Finding the biaxial strain in the (0001) plane that gives NaTlO (P6_3mc) a chosen density

We look for the biaxial strain in the (0001) plane that brings the density of NaTlO (P6_3mc) to 6.648 g/cm³ within 0.010 g/cm³, using r2SCAN in VASP. The set of possible settings consists of -0.5, 0, +0.5 and +1 % and nothing in between.

A first run at 0 % returns 6.737 g/cm³.
The current result is too high. We use the fact that stretching a crystal usually lowers its density and choose +0.5 % as the next setting. This run gives 6.680 g/cm³.
A straight line through the last two runs reaches the target at about +0.78 %. The nearest available setting, +1 %, gives 6.614 g/cm³.
Between the neighbouring settings +0.5 % and +1 % the result passes the target 6.648 g/cm³, but neither run lands within the tolerance. Of the two, +0.5 % gives the closer value, 6.680 g/cm³. Interpolating linearly, we place the target at roughly +0.74 %.